The task is to find which of 11 crystals that contain titanium has an elastic constant C33 of 317.26 GPa, to within 10.00 GPa. Calculations with PET-OMAD-S in UPET give the elastic constant C33 of one candidate at a time.

The table below collects the mean nearest-neighbour distance of every candidate, taken from earlier calculations.

\begin{tabular}{lr}
\hline
candidate & mean nearest-neighbour distance (Å) \\
\hline
TiCuRuW (P4mm) & 2.58 \\
HfTiMoN3 (P3m1) & 2.14 \\
TiZnCuAgS4 (I-4) & 2.30 \\
Ti4VC5 (R-3m) & 2.12 \\
HfTi4N5 (R-3m) & 2.12 \\
TiNbCN (P3m1) & 2.19 \\
HfTiVN3 (P-3m1) & 2.12 \\
ScTi6W (P-6m2) & 2.85 \\
ZrTi4N5 (I4/m) & 2.09 \\
Ti6ZnSn (P-6m2) & 2.84 \\
Ti2Ta3Si2C3 (R3m) & 2.25 \\
\hline
\end{tabular}

The choice follows a trend from earlier results for crystals that contain titanium: those with a larger mean nearest-neighbour distance mostly have a lower elastic constant C33.

For the first candidate, ZrTi4N5, the calculation gives 548.75 GPa. Since the value is too high, the search moves to TiCuRuW, whose mean nearest-neighbour distance is larger at 2.58 Å. Its result is 268.73 GPa. The value lies below the target, and Ti2Ta3Si2C3, with a smaller mean nearest-neighbour distance of 2.25 Å, comes next. The calculation yields 313.99 GPa. This crystal is the one the search looks for, so the search ends.